## Screening crystals of three elements by effective hole mass

The task is to find which of 10 crystals of three elements has an effective hole mass of 2.9 mₑ, to within 0.1 mₑ. Calculations with PBE in Quantum ESPRESSO give the effective hole mass of one candidate at a time. All calculations start from structures that PBEsol had already relaxed. For each candidate, earlier calculations already provide the minimum direct gap. The following table summarises these values.

| candidate | structure | minimum direct gap (eV) |
|---|---|---|
| Zn4PbSe5 | R3m | 1.19 |
| BaLiP | P-62m | 0.77 |
| AlGaO3 | R-3c | 3.10 |
| ZnSiN2 | R3m | 0.74 |
| GeSn3O8 | C2/m | 0.98 |
| TiSnC2 | P-4m2 | 1.52 |
| YTaO4 | I-4m2 | 3.15 |
| BaZrS3 | Pnma | 0.99 |
| CaCd2As2 | P-3m1 | 0.36 |
| Y5InN6 | C2/m | 1.14 |

The choice follows a trend from earlier results for crystals of three elements: those with a larger minimum direct gap mostly have a larger effective hole mass. First in line is TiSnC2, with a calculated effective hole mass of 0.6 mₑ. Too low, so we pick a crystal with a larger minimum direct gap. The choice is YTaO4, at 3.15 eV, which gives 2.9 mₑ. With this result, the search has found the crystal it looks for.